We want the pressure that brings the minimum direct gap of SrSnS3 (R3m) to 1.215 eV, to within 0.020 eV. Calculations with HSE06@PBE in GPAW 26.7.0 are used to find it. Before these calculations, the structures had been relaxed with rev-vdW-DF2. The workflow can run calculations only at 0, 1.5, 3, 4.5 and 6 GPa.

The first run, at 0 GPa, gives 1.016 eV. The first run used the setting at one end of the available range, and its result was too low. That leaves only the settings on one side, so the workflow moves on to 3 GPa, which gives 1.213 eV. The result is within the tolerance, which ends the search.